At which biaxial strain in the (001) plane does the density of LiInO (P4/mmm) reach 5.726 g/cm³, within 0.008 g/cm³? Calculations with PBEsol in VASP answer this. We can run at 0, +0.5, +1 and +1.5 % and at no other setting.

Starting at +1 %, we obtain 5.670 g/cm³. The current value is too low. Stretching a crystal usually lowers its density, so 0 % is the next choice, and it gives 5.772 g/cm³. A linear estimate from the last two runs puts the target at about +0.45 %, so we run the closest setting, +0.5 %, and get 5.721 g/cm³. The target, 5.726 g/cm³, is met within tolerance, and the search ends.

The table lists every run above in order.

```
strain (%),density (g/cm³)
1,5.670
0,5.772
0.5,5.721
```